Selection from crystals of space group P3m1 that contain nitrogen by elastic constant C12

The elastic constant C12 is calculated with MACE-MPA-0 in MACE for one candidate at a time, until one of 12 crystals of space group P3m1 that contain nitrogen gives 43.38 GPa within 3.00 GPa. The formation energy of each candidate is known from earlier calculations and is listed below.

```
candidate	formation energy (eV/atom)
MgHfN2	-1.426
Zr3Al2MoN2	-0.842
AlGa3In4N8	-0.281
MnSnSbN	0.244
HgSiAsN	0.151
ZrNb2VN4	-1.190
YGaInN3	-0.425
Al3In3As2N4	-0.284
GaIn3As2N2	0.012
AlInSbN	-0.070
HfNbN	-1.117
GaIn2SbN4	0.134
```

The choice is guided by a trend seen in earlier results for crystals of space group P3m1 that contain nitrogen: as the formation energy rises, the elastic constant C12 mostly falls.

1. The search starts with HgSiAsN, for which 65.63 GPa is obtained.
2. Too high. A higher formation energy is chosen next, that of MnSnSbN (0.244 eV/atom), which yields 41.88 GPa.

The search among the crystals ends here, since this one fulfils the condition.